A step-by-step screen of crystals of three elements for a wanted elastic constant C11

In this example we have 9 crystals of three elements and want to find one whose elastic constant C11 is 208.2 GPa, within 10.0 GPa. The elastic constant C11 is calculated for one candidate at a time, using SevenNet-0 in SevenNet.

We can draw on earlier calculations here, since they give the volume per atom of every candidate. The table that follows summarizes them.

```
candidate          volume per atom (Å³)
MgPd2Sn2 (P4/nmm)                 21.32
LuAsS4 (I4_1/amd)                 24.60
Co3Ni3Ir (R3m)                    11.73
LiGa2Pt (Heusler)                 14.76
Ti5NbN6 (P-3m1)                    9.86
V6SnSb (Pm-3)                     15.18
Fe2CoNi (R-3m)                    11.29
Zr3HfO8 (R-3m)                    11.25
CuAsF4 (R-3m)                     12.52
```

We can let earlier results guide the search. Among crystals of three elements, those with a larger volume per atom have mostly shown a lower elastic constant C11.

A first calculation for MgPd2Sn2 gives 50.2 GPa. The result is too low. Following our rule, we turn to V6SnSb, which has a smaller volume per atom of 15.18 Å³, and obtain 209.5 GPa. With this result we have found the crystal we were after, and no further calculations are needed. In total, the search for 208.2 GPa took two runs.